This search looked for a crystal among 9 crystals of space group P4/mmm that contain platinum whose maximum zone-centre phonon frequency without LO shift was 262 cm⁻¹ to within 3 cm⁻¹. Each candidate was calculated separately with PET-OMat-S in UPET.

For each candidate, volume per atom was available from earlier calculations and is shown here.

```
candidate	volume per atom (Å³)
Mn2Ni5Pt	11.9
Zr2CuPt	18.1
Co5Ni2Pt3	12.4
Al3Pt	15.6
Fe6CoPt	12.3
Fe4Ni3Pt	11.9
Ta2PtW	17.0
PdPtW6	15.9
NiCu2Pt	12.6
```

Earlier results for crystals of space group P4/mmm that contain platinum showed that those with a larger volume per atom mostly had a lower maximum zone-centre phonon frequency without LO shift. This guided the choice of candidates. The first candidate was Fe6CoPt, with a maximum zone-centre phonon frequency without LO shift of 278 cm⁻¹. Since the last result exceeded the target, NiCu2Pt was tried next, as its volume per atom of 12.6 Å³ was larger. It gave 237 cm⁻¹. Being too low, the value called for a crystal with a smaller volume per atom. Co5Ni2Pt3, at 12.4 Å³, was chosen and gave 251 cm⁻¹. Outcome of the search: no match. Following the results and the rule used to choose candidates, the volume per atom of the wanted crystal was expected to lie between 12.3 Å³ and 12.4 Å³. No untried candidate was in that window. The closest value, 251 cm⁻¹, came from Co5Ni2Pt3.